We searched 15 films that contain oxygen for one with a band gap of 3.450 eV, within 0.100 eV. Each candidate was calculated in turn with PBEsol in Quantum ESPRESSO.

We list below the mean nearest-neighbour distance of each candidate. The values come from earlier calculations.

| candidate | crystal structure | film | mean nearest-neighbour distance (Å) |
|---|---|---|---|
| LaYO3(11-20) | P3m1 | 3.8 Å | 2.16 |
| MgZnO2(010) | Cm | 6.5 Å | 1.91 |
| KCaCO3F(11-20) | P-6m2 | 5.1 Å | 1.77 |
| KLaC2O6(010) | C2/m | 10.1 Å | 1.53 |
| YMnO3(100) | Pnma | 5.6 Å | 1.94 |
| HfWO4(010) | Cmmm | 10.4 Å | 1.98 |
| TaAlO4(010) | Pbcn | 16.9 Å | 1.86 |
| HfSiO(100) | P4/nmm | 4.9 Å | 2.20 |
| Ba2CuO3(001) | Immm | 13.0 Å | 2.18 |
| PtO(101) | P4_2/mmc | 10.7 Å | 2.00 |
| Ti3SeO5(001) | – | 14 Å, Se at the surface | 1.88 |
| ScTaO4(110) | I4_1md | 9.5 Å | 1.92 |
| TiO2(010) | Pnma | 7.5 Å | 1.81 |
| NaLiV2O6(001) | C2/c | 5.4 Å | 1.78 |
| ZnO(10-10) | wurtzite | 11.2 Å | 1.92 |

The choice of candidates followed a trend from earlier results for films that contain oxygen. In these, the band gap mostly falls as the mean nearest-neighbour distance rises.

LaYO3(11-20) was calculated first. It gives 2.922 eV. The result falls short of the target. HfWO4(010), with its smaller mean nearest-neighbour distance of 1.98 Å, gives 0.000 eV. The result for HfWO4(010) runs against the expected trend. So the mean nearest-neighbour distance does not fully determine the outcome. To raise the result, we chose KLaC2O6(010), whose mean nearest-neighbour distance is smaller (1.53 Å). This gives 3.461 eV. This is the crystal that was sought.